This search looks for the pressure that gives RbLaCuO3 (Imm2) a mean nearest-neighbour distance of 2.078 Å ± 0.001 Å. The runs are made with PBEsol in VASP 6.6.1. The available settings are limited to 0, 2, 4, 6 and 8 GPa.

The first run is at 0 GPa and gives 2.103 Å. So far the value is too high. It is known that pressure usually brings the atoms closer together. This points to 4 GPa as the next setting. The result is 2.090 Å. A straight line through the last two runs reaches the target near 7.7 GPa. The nearest available setting is 8 GPa, which gives 2.078 Å. This is within the tolerance of the target. The search ends with three runs in total.